The minimum direct gap of Mo2Se3S (single layer) should reach 1.417 eV within 0.006 eV. The strain along a shortest lattice vector under uniaxial stress is varied to find the point. Method: PBE, program: GPAW 26.7.0. The available settings are 0, +0.8, +1.6 and +3.2 %. No others can be run.

First setting 0 %. The value comes out as 1.474 eV. Run one was at an extreme setting. The value was above the target. Only one direction is left to search. +0.8 % was tried next. Result: 1.447 eV. Drawing a straight line through the two latest runs points to about +1.69 %. So the next run is at +1.6 %, which gives 1.417 eV. The target was 1.417 eV. This result is within the tolerance. No further runs are needed.

Below is the full list of runs, kept in the order they were made.

| strain (%) | minimum direct gap (eV) |
|---|---|
| 0 | 1.474 |
| 0.8 | 1.447 |
| 1.6 | 1.417 |